# Which value of the share of S replaced by Se brings ZrS2 (CdI2 type) to the wanted lattice parameter a

To see where the lattice parameter a of ZrS2 (CdI2 type) comes to 6.33 Å within 0.01 Å, I varied the share of S replaced by Se and calculated each case with rev-vdW-DF2 in CP2K. Of all the settings, only 0, 25, 50, 75 and 100 % are open to me for runs.

I started at 25 % and got 6.39 Å. Since the value was too high and one run says nothing about the direction, I checked 50 % too and found 6.43 Å. The last step went the wrong way, so I tried 0 % on the other side. It gave 6.34 Å. That falls within the tolerance, so I did not need further runs. It took three runs in all.

Below are all the runs I just described, in the order I made them.

\begin{tabular}{lr}
\hline
share replaced (\%) & a (Å) \\
\hline
25 & 6.39 \\
50 & 6.43 \\
0 & 6.34 \\
\hline
\end{tabular}